## Finding the strain along [001] under uniaxial stress that gives SiGe3 (Pmn2_1) its wanted volume per atom

At which strain along [001] under uniaxial stress does the volume per atom of SiGe3 (Pmn2_1) reach 22.79 Å³, within 0.02 Å³? Calculations with MACE-MPA-0 in MACE 0.3.16 answer this. The available runs use -0.75, 0, +0.75 and +1.5 %, and nothing lies in between.

The search begins at +1.5 %, which gives 22.83 Å³. At this point the value is too high. The next run uses 0 %, because stretching a crystal usually gives it more volume, and it gives 22.64 Å³. The target falls between the values at 0 % and +1.5 %. We therefore choose +0.75 %, between the two, and get 22.74 Å³. The target of 22.79 Å³ lies between the results for +0.75 % and +1.5 %, two neighbouring settings, but neither result falls within the tolerance. The closest is +1.5 %, with 22.83 Å³. A straight line between the two results reaches the target at about +1.17 %.

The table lists each of these runs in turn, from first to last.

```json
[
  {"strain (%)": 1.5, "volume per atom (Å³)": 22.83},
  {"strain (%)": 0, "volume per atom (Å³)": 22.64},
  {"strain (%)": 0.75, "volume per atom (Å³)": 22.74}
]
```